## Finding the biaxial strain in the plane normal to [001] that gives SnS2 (CdI2 type) a target volume per atom

We want the volume per atom of SnS2 (CdI2 type) to come to 21.41 Å³, give or take 0.03 Å³, and we look for the biaxial strain in the plane normal to [001] that does this. Each run is a PBE+D3(BJ) calculation in the unnamed code. Our choice is restricted to -4.1, -3.86, -3.59, -2, -1.95, 0, +1.08, +2.3 and +4.81 %, because these are the only settings at which a run can be done.

At +2.3 %, the starting point, the result is 23.08 Å³. So far the result is too high. We know that stretching a crystal usually gives it more volume, and this tells us which side to move to. The next setting is -1.95 %, and it gives 22.05 Å³. The linear estimate from the two latest results is about -4.591 %. The closest setting to that is -4.1 %, which gives 21.42 Å³. This matches the target of 21.41 Å³ within the tolerance, so the search stops after three runs.

For reference, all of these runs are collected here in the order they were carried out.

| strain (%) | volume per atom (Å³) |
|---|---|
| 2.3 | 23.08 |
| -1.95 | 22.05 |
| -4.1 | 21.42 |